Which share of Au replaced by Co puts the longitudinal speed of sound of Au (fcc) at 4.052 km/s, allowing 0.100 km/s either way? Runs with EAM in LAMMPS provide the answer. Runs were possible at a fixed set of values, namely 0, 50, 75 and 100 %.

At 0 %, the first calculation yields 3.253 km/s. The first run sat at one end of the range of settings, and its result came out too low. That leaves settings on one side only. The next run, at 75 %, gives 4.459 km/s.

By a linear estimate, the target lies near 50 %. The next run uses the closest setting, 50 %. It returns 4.000 km/s. It lies within the tolerance of the target. No further run is needed.

The runs are gathered in the table that follows. Their order matches the order in which they were made.

```
share replaced (%)  longitudinal speed of sound (km/s)
0                                                3.253
75                                               4.459
50                                               4.000
```